To find the pressure that gives TiCu (P4/nmm) a basal-plane Drude plasma energy of 4.765 eV within 0.008 eV, I ran PBEsol calculations in the unnamed code. The setup allows runs at 0, 1.5, 3, 4.5 and 6 GPa and at no other settings.

I started at 0 GPa, which gives 4.641 eV. With the first run at the limit of the range giving a value that was too low, every remaining setting lies on one side of it. Next in line was 3 GPa, which gave 4.725 eV. The linear estimate from the last two runs is about 4.4 GPa. The closest setting available is 4.5 GPa, giving 4.763 eV. 4.5 GPa gives 4.763 eV, which meets the target. The search took three runs.